The question here is at which pressure the volume per atom of La2H2C (I-4m2) reaches 24.95 Å³, within 0.30 Å³. I answer it with calculations using PBEsol in SIESTA. Runs are possible only at the following settings: 0, 2, 4, 6 and 8 GPa.

The first run, at 4 GPa, gives 22.33 Å³. The value so far is too low. Since pressure lowers the volume per atom, the next run moves to 0 GPa, which gives 25.10 Å³. With this result inside the tolerance, the search is complete after two runs.